Which of 10 crystals of space group P1 has a maximum atomic spin moment of 0.6 μB, within 0.1 μB? The maximum atomic spin moment is calculated with PBE in the unnamed plane-wave code, one candidate at a time. Earlier calculations give the mean nearest-neighbour distance for every candidate. The values are as follows.

```
candidate    mean nearest-neighbour distance (Å)
Co2NiCu3Ir2                                2.507
Li2CuWMoO8                                 1.869
V3WO8                                      1.960
Ti3WO8                                     1.974
MnZnO2                                     2.004
TiVP4O14                                   1.576
CrW4MoN6                                   2.134
Fe2NiPdPt2                                 2.598
Fe4NiPd3Pt4                                2.610
Fe4Ni3PdPt4                                2.577
```

For crystals of space group P1, earlier results indicate that the maximum atomic spin moment is mostly larger where the mean nearest-neighbour distance is larger. This serves as a guide.

The search starts with Co2NiCu3Ir2, which gives 1.8 μB.

The value lies above the target. Next comes CrW4MoN6, which has a smaller mean nearest-neighbour distance, namely 2.134 Å, and gives 1.8 μB.

This is too high, so a crystal with a smaller mean nearest-neighbour distance is next: Li2CuWMoO8, with 1.869 Å. It gives 0.6 μB.

The target was 0.6 μB. This crystal meets it within the tolerance, so the search stops here.